The maximum zone-centre phonon frequency without LO shift of crystals of space group C2/m: a targeted search

This page records a search among 13 crystals of space group C2/m for a maximum zone-centre phonon frequency without LO shift of 779.7 cm⁻¹ (tolerance 20.0 cm⁻¹). Each candidate was calculated individually with PET-MAD-S 1.6 as implemented in UPET 0.3.1.

Values of the volume per atom from earlier calculations are available for all candidates and are shown in the table.

| candidate | volume per atom (Å³) |
|---|---|
| Y2Sc3N5 | 12.69 |
| Cd8Se5S3 | 21.87 |
| GaCo2CuO4 | 10.04 |
| W3Mo4 | 15.89 |
| W5Se8 | 19.76 |
| Cd8Te4Se3S | 25.15 |
| Ge3SnS4 | 21.48 |
| Be3CdF8 | 9.05 |
| Na2AgBi3S6 | 23.40 |
| Ge4Te3Se | 25.57 |
| HfNbAl6 | 16.38 |
| SiGe2 | 21.86 |
| Ca4NbBiS8 | 25.30 |

In earlier results for crystals of space group C2/m, crystals with a larger volume per atom have mostly shown a lower maximum zone-centre phonon frequency without LO shift. This observation is used to choose among the candidates.

The first candidate is SiGe2, whose maximum zone-centre phonon frequency without LO shift comes out as 456.6 cm⁻¹. To raise the result, a candidate with a smaller volume per atom is needed. Y2Sc3N5, at 12.69 Å³, gives 615.1 cm⁻¹. The next candidate is Be3CdF8, selected for its smaller volume per atom of 9.05 Å³, since the previous value was too low. Its result is 787.2 cm⁻¹. With 787.2 cm⁻¹, Be3CdF8 reaches the target of 779.7 cm⁻¹ after three runs.